## Adjusting biaxial strain in the (0001) plane to reach a target density in Cd3HgSe2S2 (P3m1)

We want the biaxial strain in the (0001) plane at which Cd3HgSe2S2 (P3m1) has a density of 5.857 g/cm³, with a tolerance of 0.009 g/cm³. Each run is an r2SCAN calculation in GPAW. For this question, the set of allowed settings is fixed: -1, 0, +1 and +2 %.

We start at 0 %. The result is 5.789 g/cm³. The next run uses −1 % and gives 5.852 g/cm³. This choice follows from two facts: the value so far is too low, and stretching a crystal usually lowers its density. This result is within the tolerance, and the search ends after two runs.